The question addressed here is at which number of layers the band gap of WSeS (P-3m1) comes to 1.203 eV within 0.010 eV. Calculations with HSE06@PBE in GPAW 26.7.0 provide the answer. The crystal structures were relaxed beforehand with PBE+D3(BJ). Calculations are available only at the settings 1, 2, 3 and 4 layers.

A first calculation at 2 layers yields 1.516 eV. This value is too high, and a single run does not show which direction to take, so a second run is made at 1 layer. It gives 2.369 eV. The last step moved in the wrong direction, so the next run is made on the other side, at 4 layers. It gives 1.210 eV. With the result inside the tolerance, the search is complete after three runs.